# Finding the pressure that gives ZnO (P4_2/mnm) a chosen volume per atom

We want the pressure at which ZnO (P4_2/mnm) has a volume per atom of 11.77 Å³, within 0.02 Å³. To find it, runs are made with LDA in SIESTA. Calculations can be run only at the following settings: 0, 1.5, 3, 4.5 and 6 GPa.

A first calculation at 6 GPa yields 11.41 Å³. The value so far is too low. Since pressure lowers the volume per atom, the next setting to try is 3 GPa, which gives 11.65 Å³.

The last two points, joined by a straight line, reach the target at about 1.5 GPa. The closest available setting, 1.5 GPa, gives 11.76 Å³. The value lies inside the tolerance, so the search finishes with three runs.